Using GPAW 26.7.0 and HSE06@PBE, we look for the share of Se replaced by Te at which the calculated band gap of BeSe (zinc blende) equals 2.67 eV, allowing a deviation of 0.04 eV. Before these calculations, all structures were relaxed with a different method, LDA. You are limited to the settings 0, 16.7, 50, 83.3 and 100 %, and no runs can be made at values in between.

A first run at 100 % gives a value of 2.52 eV. Run one took an extreme setting and fell short. Settings on one side are all that is left. Trying 83.3 % gives 2.53 eV. The result improved but did not reach the target, so we continue to 50 %, where the calculation gives 2.74 eV. The search ends without a match. The neighbouring settings 50 % and 83.3 % give results on either side of the target of 2.67 eV, but neither falls within the tolerance. The closer of the two is 50 %, with 2.74 eV, and a straight line between the two results would reach the target at about 61 %.